### Finding the biaxial strain in the (001) plane that gives HfTi3O8 (P2/m) a chosen strain normal to the plane

For HfTi3O8 (P2/m) we are looking for the biaxial strain in the (001) plane that gives a strain normal to the plane of 1.4 %, with a tolerance of 0.3 %. The calculations use PBE in VASP. The settings we can run are -2.4, -1.2, +1.2 and +2.4 %, and those are the only ones available to us.

We begin at +1.2 %, which gives -1.4 %. The value so far is too low. We know that a crystal that is stretched in a plane usually gets thinner across it, so the next setting should be on the side this points to. That is -2.4 %, and it gives 2.9 %.

The linear estimate from the last two runs is about -1.1 %. We take -1.2 %, the nearest setting we have, which gives 1.5 %. This is close enough to 1.4 %, and we can stop after three runs.